A screen of crystals of space group Amm2 that contain selenium by volume per atom

We looked for a crystal among 11 crystals of space group Amm2 that contain selenium whose volume per atom is 19.389 Å³, with a tolerance of 0.300 Å³. Each candidate was calculated in turn with PET-OMAD-S in UPET 0.3.1. To guide the search, the table shows the known mean atomic mass of each candidate.

| candidate | mean atomic mass (u) |
|---|---|
| GeSnTeSe | 99.48 |
| Be7HgTe2Se6 | 62.04 |
| CuAg2SbSe4 | 89.62 |
| Cd4TeSeS2 | 90.04 |
| Cd4SeS3 | 78.10 |
| Na4Au2SeC | 72.11 |
| TaCuSe3 | 96.28 |
| Cd4Te3Se | 113.93 |
| Zn4Te3Se | 90.41 |
| Sn6SeS5 | 79.29 |
| Zn7HgTe2Se6 | 86.70 |

Among crystals of space group Amm2 that contain selenium, earlier results show that a larger volume per atom is mostly found where the mean atomic mass is higher. This guided our choice.

We started with Zn7HgTe2Se6, which gives 24.453 Å³. This is higher than we want, so we went to Na4Au2SeC, whose mean atomic mass of 72.11 u is lower. We get 20.114 Å³. Since this is too high, the next candidate should have a lower mean atomic mass. We chose Be7HgTe2Se6 (62.04 u) and got 19.382 Å³. Since this is within the tolerance of the target, we can stop here.